### Oxygen-doped crystals: screening by change in volume per atom

Search among 12 oxygen-doped crystals for a change in volume per atom of −3.0 %, tolerance 0.2 %. Each candidate run separately with PBE in GPAW. Earlier calculations give the distance to the site's neighbours of each candidate. They are listed below.

```
candidate  crystal structure                     defect  mean distance to neighbours (Å)
CdSiN2                   R3m  O-doped, cell of 28 atoms                            1.610
HfSi2N4                   Cc  O-doped, cell of 28 atoms                            1.813
C                    diamond  O-doped, cell of 32 atoms                            1.746
ZnSiH6                  Imma  O-doped, cell of 32 atoms                            1.631
Si3C                    P3m1  O-doped, cell of 36 atoms                            2.176
Ge5SnN8                 R-3m  O-doped, cell of 28 atoms                            2.130
AlN                 wurtzite  O-doped, cell of 36 atoms                            1.966
ZnGeN2                   R3m  O-doped, cell of 28 atoms                            2.120
Na2BrF                P4/mmm  O-doped, cell of 32 atoms                            2.484
H4NF                  P6_3mc  O-doped, cell of 36 atoms                            1.170
Ge3N4                 P6_3/m  O-doped, cell of 28 atoms                            1.939
SiGe             zinc blende  O-doped, cell of 32 atoms                            2.378
```

We pick using a trend seen before in oxygen-doped crystals. Those with a larger distance to the site's neighbours mostly have a smaller change in volume per atom. The trend is not assumed beyond oxygen-doped crystals.

O-doped Ge5SnN8 first. Result: 1.7 %. The value is too high. With a larger distance to the site's neighbours of 2.484 Å, O-doped Na2BrF is next and gives −4.5 %. From the last two results, a straight line points to a distance to the site's neighbours of about 2.398 Å. Ran O-doped SiGe (2.378 Å): −3.1 %. This is the one. We stop here.